At what strain along [110] under uniaxial stress does the volume per atom of BeSe (zinc blende) come to 17.65 Å³, within 0.02 Å³? I answered this with MACE-MPA-0 calculations in MACE 0.3.16. Only a fixed set of settings was available for the calculations, namely -2.4, -1.2, 0, +1.2 and +2.4 %, so the answer has to be one of these.

Starting at -2.4 % gives a value of 17.55 Å³. It is known that stretching a crystal usually gives it more volume. As the result up to this point was too low, this pointed towards 0 %, which gave 17.77 Å³. The last two runs, joined by a straight line, point to about -1.3 %. At -1.2 %, the closest setting to that, the value is 17.66 Å³. This is within the tolerance, so the search ended here.